Determination of the pressure at which NaH (rock salt) attains a specified minimum direct gap

The aim is a minimum direct gap of 4.359 eV (tolerance 0.030 eV) for NaH (rock salt), to be reached by adjusting the pressure. All runs are carried out with Elk at the LDA level. Prior to these calculations, all structures were relaxed using PBEsol. The available settings are restricted to 0, 3, 6 and 12 GPa.

The initial run is carried out at 3 GPa and gives 4.587 eV. This is too high. Since one run does not show which direction to take, a second run is made at 6 GPa, giving 4.742 eV. A straight line through the last two runs reaches the target at about -1.4 GPa. The nearest available setting, 0 GPa, gives 4.376 eV. The tolerance is met, and no further runs are needed. In all, three runs were made.